**Adjusting the strain along [010] under uniaxial stress to obtain the required maximum zone-centre phonon frequency without LO shift in TaPO4 (Cmmm)**

This section determines, by PBEsol calculations in the unnamed code, the strain along [010] under uniaxial stress that brings the maximum zone-centre phonon frequency without LO shift of TaPO4 (Cmmm) to 773 cm⁻¹ with a tolerance of 2 cm⁻¹. Calculations can be run only at the following settings: 0, +1, +2 and +3 %.

Run one is made at 0 % and gives 811 cm⁻¹. The first run was made at one end of the range of settings, and its value came out too high. Only settings on one side of it therefore remain, so +1 % was run next, giving 795 cm⁻¹. A straight line through the last two runs reaches the target at about +2.4 %. The nearest available setting is +2 %, which gives 782 cm⁻¹. The last two points, joined by a straight line, meet the target at around +2.7 %. Taking the nearest available setting, +3 %, the result is 773 cm⁻¹. That lies within tolerance of the target of 773 cm⁻¹, and the search stops after four runs.